This search covers 10 films that contain silicon. The target ionisation energy is 4.327 eV, with a tolerance of 0.200 eV. One candidate at a time is calculated with HSE03, using VASP. The crystal structures had been relaxed beforehand with a different method, PBE.

For each candidate, earlier calculations provide the band gap. The table collects these values.

| candidate | crystal structure | film | band gap (eV) |
|---|---|---|---|
| SiGeN2O(010) | Cm | 9.0 Å | 2.82 |
| SiGeO4(001) | P2/c | 4.7 Å | 5.17 |
| SiGe2(100) | I-4m2 | 8.0 Å, H-capped | 1.72 |
| SiGe5(010) | Imm2 | 18.2 Å, H-capped | 0.97 |
| Si3Sn(11-20) | P3m1 | 6.1 Å, H-capped | 2.50 |
| SiGe(11-20) | P3m1 | 7.9 Å, H-capped | 1.71 |
| SiO2(0001) | P3_121 | 5.5 Å | 4.76 |
| TiSiC2(11-20) | P3m1 | 6.5 Å | 1.37 |
| SiC(11-20) | P-6m2 | 7.7 Å | 1.31 |
| HfSiC2(11-20) | P3m1 | 8.3 Å | 1.17 |

Earlier results for films that contain silicon help here. In them, band gap and ionisation energy mostly increase together. The choice of candidate follows from this.

The search begins with SiGe(11-20), which gives 4.954 eV.

The result is too high. The search moves to a smaller band gap. The next candidate is HfSiC2(11-20), at 1.17 eV. It yields 3.876 eV.

A linear estimate from the last two results points to a band gap of about 1.40 eV. The closest remaining candidate is TiSiC2(11-20), with 1.37 eV. Its result is 4.455 eV.

The result lies within the tolerance. So this is the crystal sought.